## Setting the minimum direct gap of HfSiC2 (P3m1) by biaxial strain in the (0001) plane

The minimum direct gap of HfSiC2 (P3m1) depends on the biaxial strain in the (0001) plane. Target: 1.190 eV, tolerance 0.030 eV. Each run is an optB88-vdW calculation in CP2K. The run grid is fixed at -1.6, -0.8, 0, +0.8 and +1.6 %. Points between these settings cannot be run.

First run, at 0 %: 1.355 eV. Too high, and one point cannot show the trend. Second run at +0.8 %: 1.516 eV. The last two points, joined by a straight line, hit the target near −0.82 %. Next run: −0.8 %. Result: 1.202 eV. The result is close enough to 1.190 eV. The search ends here, after three runs.

For reference, each run is listed below in sequence.

| strain (%) | minimum direct gap (eV) |
|---|---|
| 0 | 1.355 |
| 0.8 | 1.516 |
| −0.8 | 1.202 |